This search asks which thickness of a film with (11-20) faces gives ZnInAsSe (R3m) an ionisation energy of 5.12 eV, with a tolerance of 0.01 eV. The answer comes from a series of calculations with PBEsol in the unnamed code. Only 4.2, 8.3, 12.5 and 16.7 Å are available as settings for the runs, and any answer must be chosen from among them.

A first run at 4.2 Å gives us 5.39 eV. Since the first run sat at the edge of the available settings and its value was too high, all remaining candidates lie on one side. Of these, 8.3 Å comes next, and it gives 5.29 eV.

The last step went in the right direction but not far enough, so we continue further to 12.5 Å. This gives 5.21 eV. That step helped, though not enough. Going further, to 16.7 Å, we get 5.12 eV. The result lies within the tolerance, which means the search is finished. Reaching 5.12 eV took four runs.